The question here is at which strain along [110] under uniaxial stress the volume per atom of TiNbRu2 (P4/mmm) reaches 15.020 Å³, within 0.007 Å³. We answer it with r2SCAN calculations in VASP 6.6.1. Only a fixed set of settings is available for runs, namely -2.25, -1.5, -0.75 and 0 %.

At 0 %, the first calculation gives 15.070 Å³. We know that stretching a crystal usually gives it more volume. With the current value too high, that points toward −1.5 %, which comes out at 15.001 Å³. A linear estimate from the last two runs gives about −1.09 %. The nearest setting we can use is −0.75 %, and it gives 15.034 Å³. This search finishes without a setting inside the tolerance. The closest result is 15.034 Å³, from −0.75 %. The target of 15.020 Å³ falls between the results of the neighbouring settings −1.5 % and −0.75 %, and a straight-line estimate places it near −1.07 %.

For reference, this is the full list of runs, oldest first:

```
strain (%)  volume per atom (Å³)
0                         15.070
−1.5                      15.001
−0.75                     15.034
```